# Finding the pressure that gives InP (wurtzite) a chosen volume per atom

Here the pressure serves as the setting to be tuned. The goal is a volume per atom of 25.14 Å³ for InP (wurtzite), within 0.03 Å³, as calculated with PBEsol in GPAW 26.7.0. The search is restricted to 0, 0.5, 1 and 1.5 GPa, since runs are possible at these settings alone.

The search begins at 0 GPa, which gives 25.31 Å³. The last result was too high. The correction follows from the fact that pressure lowers the volume per atom. The next run was made at 0.5 GPa. This gave 25.12 Å³. This result lies within the tolerance, so the search ends here.